At which share of Sn replaced by Ge does the volume per atom of SnO2 (I4_1/amd) come to 12.98 Å³, within 0.20 Å³? Calculations with revPBE+D3(BJ) in CP2K 2026.2 answer this. The available settings are limited to 0, 25, 50, 75 and 100 %, and no runs are possible between or beyond them.

We start at 75 %, which gives 11.59 Å³.

The value is below the target. With only one run it is not yet clear which direction raises it, so the next run is at 100 %, which gives 10.76 Å³.

The straight line through the last two points crosses the target at about 33 %. Running at 25 %, the closest available setting, gives 13.32 Å³.

The results at 25 % and 75 % bracket the target. A run at 50 %, between them, gives 12.49 Å³.

Between 25 % and 50 %, two adjacent settings, the result passes through 12.98 Å³, yet neither setting lands within the tolerance. The closest result is 13.32 Å³, from 25 %. A linear estimate places 12.98 Å³ at roughly 35 %.